A search over the pressure for a target lattice parameter a in AlGa3As2P2 (Cm)

Here I looked for the pressure that gives AlGa3As2P2 (Cm) a lattice parameter a of 13.083 Å, allowing a deviation of 0.009 Å. All runs used SevenNet-0 in SevenNet. Keep in mind that we can only run the calculations at 0, 1, 2 and 3 GPa, so the answer has to be one of those settings.

A first run at 1 GPa gives 13.157 Å. The current result is too high, and pressure usually shortens the lattice parameters. Putting those two together, the next setting to try was 2 GPa. It gave 13.109 Å. If the value changed linearly, the target would be reached near 2.5 GPa. So the next run is at 3 GPa, the nearest setting available, giving 13.064 Å. No setting hits the target. The results for 2 GPa and 3 GPa, which are neighbours in the range, bracket 13.083 Å, but neither is within the tolerance. The closer of the two is 3 GPa, at 13.064 Å. A straight line between them reaches 13.083 Å at about 2.6 GPa.